Calculations with GFN1-xTB in tblite determine at which strain along [100] under uniaxial stress the uniaxial stress of Al2Ga2As3P (Cm) reaches 2.01 GPa within 0.20 GPa. Calculations are available only at -2, -1, +1 and +2 %.

At +1 %, the first run yields 0.96 GPa. As more stretching needs more tensile stress and the result so far is too low, the search moves to +2 %, giving 1.89 GPa. The target of 2.01 GPa is thus met within tolerance, after two runs.